The target is a mean nearest-neighbour distance of 1.6387 Å for CaC2 (I4/mmm), within 0.0030 Å. We calculate with r2SCAN in VASP to locate the pressure that gives it. Runs are available at 0, 5, 10, 15 and 20 GPa and at no other setting.

A first calculation at 0 GPa gives 1.6948 Å. The value so far is too high. Since pressure usually brings the atoms closer together, the search moves to 10 GPa, which gives 1.6636 Å. A straight line through the last two runs reaches the target at about 18.0 GPa. The nearest available setting, 20 GPa, gives 1.6406 Å. This is within the tolerance, so the search ends.

The table that follows summarizes the runs above, ordered as we make them.

```
pressure (GPa)  mean nearest-neighbour distance (Å)
0                                            1.6948
10                                           1.6636
20                                           1.6406
```